The goal is a density of 8.261 g/cm³ for Fe2Co (Fmmm), within 0.020 g/cm³. We vary the biaxial strain in the (001) plane and calculate with PBE in SIESTA. Calculations are available only at -3, -2, -1 and 0 %.

The first run, at -2 %, gives 8.327 g/cm³.

The value so far is too high. Since stretching a crystal usually lowers its density, the next run uses -1 %. It gives 8.212 g/cm³.

Between the neighbouring settings -2 % and -1 %, the result passes through the target of 8.261 g/cm³. Neither setting is within the tolerance. The nearest result is 8.212 g/cm³ at -1 %. By linear interpolation, the target would be reached at about -1.4 %.